# The band gap across crystals of three elements and the crystal closest to a target

Target: a band gap of 3.08 eV, with a tolerance of 0.10 eV, from a pool of 10 crystals of three elements. We calculate candidates one by one with r2SCAN+rVV10 in the unnamed code.

Here is the mean atomic mass of every candidate, which we know beforehand.

| candidate | structure | mean atomic mass (u) |
|---|---|---|
| SrSnBr4 | P4/nmm | 88 |
| Sn3Se3S | P2_1/m | 89 |
| TiTaRu2 | P2/m | 108 |
| TiNbSi | P-62m | 56 |
| GaInS2 | P6_3mc | 62 |
| TaCu3Se4 | P-43m | 86 |
| Bi2SeO2 | I4/mmm | 106 |
| SrZnF4 | Cmc2_1 | 38 |
| InAgS2 | Pna2_1 | 72 |
| Mg2NiO3 | Immm | 26 |

The choice follows a trend seen for crystals of three elements. Earlier results show that a higher mean atomic mass mostly comes with a smaller band gap. Starting with TaCu3Se4, we get 1.74 eV. Too low. We move to a lower mean atomic mass and take TiNbSi, with 56 u, which gives 0.00 eV. TiNbSi went the wrong way despite its mean atomic mass. So mean atomic mass alone does not decide it, and the search goes on. Since that is too low, we choose Mg2NiO3, with a lower mean atomic mass of 26 u, and obtain 3.02 eV. That matches the target 3.08 eV within the tolerance, so this is the crystal we wanted.